## Finding the strain along [110] under uniaxial stress at which ZnHgSnS4 (I-4) reaches a set band gap

At which strain along [110] under uniaxial stress does the band gap of ZnHgSnS4 (I-4) reach 1.440 eV, within 0.010 eV? PBE+D3 calculations in SIESTA 5.4.2 answer this. All calculations use structures previously relaxed with PBEsol. Only the settings -4.5, -3, -1.5 and 0 % can be computed.

The first run, at 0 %, gives 1.513 eV. An extreme setting was tried first and returned a value above the target. The search continues on the one side left, with −3 %, which gives 1.364 eV. A straight line through the two latest results meets the target near −1.5 %, so the next run uses −1.5 % and gives 1.442 eV. The result lies close enough to 1.440 eV, within the tolerance, and the search is complete.